The strain along [100] under uniaxial stress at which OsP2 (Pnnm) reaches a target density

The question is which strain along [100] under uniaxial stress gives OsP2 (Pnnm) a density of 9.66 g/cm³, within 0.01 g/cm³. It is answered by calculations with LDA, carried out in VASP 6.6.1. Calculations are available only at the following settings: -2, -1, 0, +1 and +2 %.

The first setting tried is 0 %, and the value there is 9.62 g/cm³. Because stretching a crystal usually lowers its density, a value that is too low points the search towards −1 %, where the result is 9.66 g/cm³. As this falls within the tolerance, the search is complete.